Among 14 crystals of space group Pm, we look for one with a maximum zone-centre phonon frequency without LO shift of 171.4 cm⁻¹ within 30.0 cm⁻¹. PBE+D3(BJ) calculations in the unnamed code handle one candidate after the other. Earlier calculations supply these values of the volume per atom for the candidates:

| candidate | volume per atom (Å³) |
|---|---|
| TiPtSe2S2 | 19.422 |
| TiSnSe3S | 22.896 |
| Mo4Te3Se5 | 21.509 |
| In3SbTe3Se3 | 27.812 |
| GeSnSe2S2 | 22.425 |
| PtSnSe2S2 | 21.239 |
| Zr2TeSeS2 | 24.396 |
| CrMoO6 | 14.927 |
| Sc3SbTe3Se3 | 26.933 |
| Bi3SbTe3Se3 | 30.345 |
| SbAs3Te3Se3 | 25.847 |
| ZnSnF6 | 13.307 |
| CrMoSO5 | 17.152 |
| ZrPtSe2S2 | 20.943 |

Among crystals of space group Pm, a larger volume per atom mostly goes with a lower maximum zone-centre phonon frequency without LO shift, according to earlier results. The search uses this to pick candidates. We start with Sc3SbTe3Se3, whose maximum zone-centre phonon frequency without LO shift comes out as 267.0 cm⁻¹. To bring the value down, the next candidate is In3SbTe3Se3, with a larger volume per atom of 27.812 Å³. It gives 187.7 cm⁻¹. With this result inside the tolerance, the search is complete.